**Screening of crystals that contain lanthanum for a target mean nearest-neighbour distance**

Which of 11 crystals that contain lanthanum has a mean nearest-neighbour distance of 3.29 Å, within 0.03 Å? Candidates are calculated one after another with SevenNet-l3i5, run in SevenNet. The mean atomic mass of each candidate is already known and is listed below.

| candidate | structure | mean atomic mass (u) |
|---|---|---|
| Ba2LaNbO6 | P4/mmm | 60.25 |
| LaTaN2F2 | Cmc2_1 | 64.31 |
| La2BeAs2Te | P-6m2 | 94.05 |
| LaNbO4 | P2/c | 49.30 |
| La2SnPbO6 | P4/mmm | 69.97 |
| SrLa2Cu2O6 | I4/mmm | 53.50 |
| La5Sb3 | P6_3/mcm | 132.48 |
| LaYScAlO6 | I-4 | 39.57 |
| La4Te3N2 | Pnnm | 107.38 |
| La2TiInO6 | R-3 | 53.65 |
| LaYSc2O6 | Pm | 41.37 |

Previous results for crystals that contain lanthanum indicate that a higher mean atomic mass mostly comes with a larger mean nearest-neighbour distance. Candidates were chosen with this in mind.

First candidate: La2BeAs2Te. Result: 2.59 Å.

The value lies below the target. A higher mean atomic mass is therefore sought, and La5Sb3, at 132.48 u, gives 3.27 Å.

The target of 3.29 Å is met by this crystal. The search is complete after two runs.